Using PBE in GPAW, we look for the share of Sn replaced by Ge that brings the density of Si5Sn3 (Pm) to 3.42 g/cm³, with a tolerance of 0.03 g/cm³. The available settings are limited to 0, 33.3, 66.7 and 100 %.

Our first try is at 33.3 %, which gives 3.84 g/cm³.

Since the value is too high and one run shows no direction, we add a run at 0 %. It comes out at 4.01 g/cm³.

That moved away from the target. The next run is on the other side, at 66.7 %, and gives 3.66 g/cm³.

That moved toward the target without reaching it. The next run is further on, at 100 %, and gives 3.43 g/cm³.

This is close enough to the target, and no further runs are needed.